**ZnSiN2 (R3m): biaxial strain in the (0001) plane required for a specified mean nearest-neighbour distance**

Calculations with PBE in VASP are used to find the biaxial strain in the (0001) plane at which ZnSiN2 (R3m) has a mean nearest-neighbour distance of 1.7705 Å, within 0.0010 Å. Runs are available only at the following settings: -3, -2, -1 and 0 %.

The initial run is made at 0 % and gives 1.7902 Å. −1 % is chosen next because the value is too high and stretching a crystal usually moves its atoms apart. The calculation returns 1.7835 Å. From the last two runs, a linear estimate places the target at about −2.9 %. At −3 %, the nearest setting available, the result is 1.7706 Å. The target of 1.7705 Å is met within the tolerance after three runs.